To find a mean nearest-neighbour distance of 2.0921 Å within 0.0300 Å among 10 crystals of space group Amm2, we calculated the candidates one at a time with LDA in VASP. The table below gives the known mean atomic mass of each candidate.

```
candidate   mean atomic mass (u)
SnPbO3                     74.78
SnH5CBr3N2                 33.62
Ir2Ru                     161.84
NiCuBC                     36.27
Na5LiS6                    26.19
VSbO5                      36.10
BaHfPt2                   176.50
FePdB2                     45.97
CrWB2                      64.36
Sr2ZrTiO6                  41.03
```

For crystals of space group Amm2, earlier results point to a rule: a higher mean atomic mass usually means a larger mean nearest-neighbour distance. That guides the choice of candidates.

1. We start with SnH5CBr3N2, which gives 1.6075 Å.
2. Too low. We move to a higher mean atomic mass and try SnPbO3 (74.78 u), which gives 2.0882 Å.

So this is the crystal we were looking for.